**Progress report: searching crystals that contain copper for a chosen mean nearest-neighbour distance**

We are looking for a crystal among 9 crystals that contain copper whose mean nearest-neighbour distance is 2.61 Å, to within 0.02 Å. Each candidate is calculated with MACE-MPA-0 in MACE 0.3.16, one after the other. To guide the choice, the table gives the mean atomic mass of every candidate, which we already have.

| candidate | structure | mean atomic mass (u) |
|---|---|---|
| CoNiCu2 | R-3m | 61 |
| ScAlCu2O4 | P2/m | 33 |
| SrGdCuO4 | I4mm | 53 |
| Cu2PtRh | P3m1 | 106 |
| Zn5CuO6 | P31m | 41 |
| Co2Ni3Cu | Cm | 60 |
| CoCuPt | I4mm | 106 |
| Ni5Cu | Cm | 60 |
| MgCu3O4 | Pm-3m | 35 |

Within crystals that contain copper, earlier results link a higher mean atomic mass to a larger mean nearest-neighbour distance in most cases. This relation shapes the choice of candidates. We started with Co2Ni3Cu, which gives 2.46 Å. That is too low, so the next candidate should have a higher mean atomic mass. We chose Cu2PtRh, whose mean atomic mass is 106 u, and it gives 2.62 Å. That matches the target of 2.61 Å within the tolerance, and the search ends after two runs.